A crystal with a band gap of 0.597 eV within 0.070 eV is sought among 9 crystals that contain nitrogen. The calculations, performed one candidate at a time, employ LAK in VASP. The crystal structures entering these calculations had been optimized with r2SCAN.

The mean atomic mass of each candidate, already known, is listed below.

```
candidate    structure  mean atomic mass (u)
Al4As2PN           I-4                  37.8
SrZn2N2           P2/m                  49.3
YSc2Al2N5          R3m                  30.3
NbN             I4_1md                  53.5
ScAlGa3InN6         R3                  40.0
Nb3VC2N2           R3m                  47.7
YScN2             R-3m                  40.5
W4MoN5              Cm                  90.1
Ga6AsN5             Cm                  46.9
```

Among crystals that contain nitrogen, previous calculations indicate that a higher mean atomic mass generally accompanies a smaller band gap, and the selection is made accordingly.

The search starts with Nb3VC2N2, which gives 0.000 eV. The value lies below the target. The next candidate, Al4As2PN, has a lower mean atomic mass of 37.8 u and gives 1.697 eV. A straight line through the last two results places the target at a mean atomic mass of about 44.2 u. Among the remaining candidates, Ga6AsN5 (46.9 u) comes closest and gives 0.000 eV. The linear estimate based on the preceding two results gives a mean atomic mass of roughly 43.7 u. We therefore calculate YScN2 (40.5 u), the closest remaining candidate, and obtain 0.615 eV. This crystal is therefore the one sought, and the search ends after four runs.